**Finding the strain along [100] under uniaxial stress that gives RhRu2 (Cmcm) a target volume per atom**

We look for the strain along [100] under uniaxial stress at which RhRu2 (Cmcm) has a volume per atom of 13.254 Å³, within 0.008 Å³, and run PBEsol calculations in VASP 6.6.1 to find it. The data set contains runs at -2.4, -1.6, -0.8 and 0 % only.

The search begins at 0 %, which gives 13.362 Å³. The current value is too high, and stretching a crystal usually gives it more volume. The search therefore continues with -0.8 %, where it finds 13.306 Å³. A linear estimate from the last two runs puts the target near -1.54 %. We run at -1.6 %, the closest setting available, and obtain 13.251 Å³. The result is close enough to the target, and no further run is needed.